Which of 9 crystals of space group Pmc2_1 has a maximum zone-centre phonon frequency without LO shift of 433 cm⁻¹, within 10 cm⁻¹? We calculate the maximum zone-centre phonon frequency without LO shift of one candidate at a time with PBEsol in the unnamed plane-wave code. The following table collects the mean nearest-neighbour distance of each candidate, as known from earlier calculations.

| candidate | mean nearest-neighbour distance (Å) |
|---|---|
| PtIrSi2 | 2.4035 |
| WSnO5 | 1.8504 |
| AlInP2 | 2.4080 |
| ZnAlNO | 1.8660 |
| GaInAsN | 2.1404 |
| MgZnO2 | 1.9673 |
| ZnBeSe2 | 2.2772 |
| TiPdSi2 | 2.4390 |
| CaF2 | 2.2499 |

Earlier data on crystals of space group Pmc2_1 suggest that the mean nearest-neighbour distance and the maximum zone-centre phonon frequency without LO shift move apart: a larger mean nearest-neighbour distance mostly comes with a lower maximum zone-centre phonon frequency without LO shift. The choice of candidates follows this. For WSnO5, the first candidate, the calculation returns 1017 cm⁻¹. Too high. We turn to AlInP2, whose mean nearest-neighbour distance is larger at 2.4080 Å, and obtain 429 cm⁻¹. With that, the search finds its crystal and ends.